Task: determine the biaxial strain in the (100) plane for which the volume per atom of V12AlSn3 (Pmmm) equals 15.02 Å³ to within 0.02 Å³, using PBE calculations in VASP 6.6.1. Restrict the search to 0, +0.75, +1.5 and +2.25 %, since these are the only settings at which runs can be carried out.

We start at +2.25 % and obtain 15.27 Å³. So far the result is too high, and stretching a crystal usually gives it more volume. This points to +1.5 %, where we obtain 15.14 Å³. Linearly, the target would lie at about +0.81 %. The closest setting available is +0.75 %. It gives 15.03 Å³. The result agrees with the target of 15.02 Å³ within the tolerance, so no further runs are needed.